Search over share of Ge replaced by Si for a chosen lattice parameter c of GeO2 (rutile)

For GeO2 (rutile), the share of Ge replaced by Si is sought at which the lattice parameter c comes to 2.745 Å (within 0.007 Å). Calculations with rigid-ion Morse in LAMMPS were used for this. Runs can only be performed at the following settings: 0, 25, 50, 75 and 100 %.

At 25 %, a value of 2.848 Å is obtained. The value is above the target. Since a single run does not show which way to go, a second one was made at 50 %, giving 2.811 Å.

From a straight line through the two most recent results, the target should be met near 95 %. The run was made at 100 %, the nearest possible setting, giving 2.743 Å. This falls within the tolerance, so the search is complete after three runs.